This search looks for the biaxial strain in the (0001) plane that brings the maximum zone-centre phonon frequency without LO shift of Nb2C (CdI2 type) to 612.02 cm⁻¹, with a tolerance of 2.00 cm⁻¹, using PBEsol calculations run in VASP 6.6.1. Only the settings 0, +0.8, +1.6 and +2.4 % were available for the runs.

A first calculation at +2.4 % gives a value of 602.10 cm⁻¹. With the first run at the extreme setting and its value too low, there is no room to move outward. The search proceeds with +0.8 % and obtains 622.81 cm⁻¹. A straight line through the last two runs reaches the target at about +1.63 %. The nearest available setting is +1.6 %, which gives 612.25 cm⁻¹. This is within the tolerance of the target, so the search ends here.